This section searches 10 crystals that contain tin for one with a band gap of 1.66 eV to within 0.08 eV, calculating the band gap of each candidate in turn with PBE+D3 in GPAW 26.7.0. All structures had been relaxed with PBEsol before these calculations. The following table gives the mean atomic mass, known beforehand, for every candidate.

```
candidate       structure  mean atomic mass (u)
CdSnO3                R-3                  55.8
Ag3Sn                Pmmn                 110.6
Cu4SnP10              R3m                  45.5
SiGeSn2O8              P3                  38.8
Li4GeSn3N4O4           P1                  36.0
LiSnNO             Pca2_1                  38.9
SnC           zinc blende                  65.4
CdCu2SnTe4          I-42m                 108.6
SnO2             I4_1/amd                  50.2
GeSn3O8              C2/m                  46.4
```

Trend for crystals that contain tin from earlier results: higher mean atomic mass, mostly smaller band gap. The search follows this trend.

1. First, Li4GeSn3N4O4 is calculated, giving 1.95 eV.
2. The value is above the target. The next candidate, Cu4SnP10, has a higher mean atomic mass (45.5 u) and gives 0.22 eV.
3. A straight line through the last two results puts the target at a mean atomic mass of about 37.6 u. Of the remaining candidates, SiGeSn2O8 comes nearest (38.8 u). It gives 2.73 eV.
4. By a linear estimate, the target corresponds to a mean atomic mass of roughly 41.7 u. Of those left, LiSnNO, at 38.9 u, is the closest and yields 1.62 eV.

This meets the target within the tolerance, and the search among the crystals ends here.